The question is which biaxial strain in the (100) plane gives Bi4AsTe4I (C2/m) a mean nearest-neighbour distance of 3.059 Å, with a tolerance of 0.001 Å. Runs with PET-OMat-S+D3(BJ) in UPET 0.3.1 settle it. Our calculations admit no settings other than 0, +1, +2 and +3 %.

We begin at 0 % and obtain 3.050 Å.

So far the value is too low. Given that stretching a crystal usually moves its atoms apart, the search turns to +1 %, where the calculation yields 3.058 Å.

This meets the target 3.059 Å within the tolerance and ends the search after two runs.